This record covers a search among 13 crystals of three elements for a longitudinal speed of sound of 2.6 km/s within 0.1 km/s. The longitudinal speed of sound of each candidate was calculated individually, using PET-MAD-S 1.6 in UPET 0.3.1.

The table below gives the known mean atomic mass for every candidate.

| candidate | mean atomic mass (u) |
|---|---|
| TiTaCu6 (Pmm2) | 76 |
| Ti2NbGe6 (C222) | 69 |
| TiSn3S8 (R-3m) | 55 |
| HfMoAs4 (Cm) | 96 |
| LiBeSb (P6_3/mmc) | 46 |
| BPO4 (I-4) | 18 |
| TiAlRu2 (Heusler) | 69 |
| Sr3CdF8 (C2/m) | 44 |
| TaNbO3 (Cm) | 64 |
| LaZnHg2 (Heusler) | 151 |
| GeSn14C (F-43m) | 109 |
| W2SiGe3 (Amm2) | 102 |
| Y4P2Se3 (P-43m) | 73 |

The candidates were ordered using a trend found in earlier results for crystals of three elements: those with a higher mean atomic mass mostly had a lower longitudinal speed of sound.

1. Sr3CdF8 was calculated first. Its longitudinal speed of sound came out at 5.0 km/s.
2. The value was above the target. W2SiGe3 followed, with a higher mean atomic mass of 102 u, and yielded 5.7 km/s.
3. Against expectation from the mean atomic mass, the result for W2SiGe3 moved away from the target. The search was continued. With the result too high, the search moved to a higher mean atomic mass: LaZnHg2 (151 u), which gave 2.6 km/s.

The result met the target of 2.6 km/s within the tolerance, so this was the crystal being sought.